Dependence of the volume per atom of Sr2InSbN4 (C2/m) on biaxial strain in the (001) plane

This section determines the biaxial strain in the (001) plane at which the volume per atom of Sr2InSbN4 (C2/m) equals 14.77 Å³ to within 0.03 Å³, using PBE calculations in VASP 6.6.1. Runs can be performed at -1.5, -0.75, 0, +0.75 and +1.5 % and at no other settings.

The first run, at 0 %, gives 14.92 Å³.

The current value is too high. It is known that stretching a crystal usually gives it more volume. The search therefore moves to -1.5 %, which yields 14.65 Å³.

The straight line through the two most recent results meets the target at roughly -0.83 %. At -0.75 %, the nearest setting that can be used, the calculation gives 14.78 Å³.

With this result inside the tolerance, the search ends.

A complete record of the runs described above, in the order in which they were made, is given in the following table.

| strain (%) | volume per atom (Å³) |
|---|---|
| 0 | 14.92 |
| -1.5 | 14.65 |
| -0.75 | 14.78 |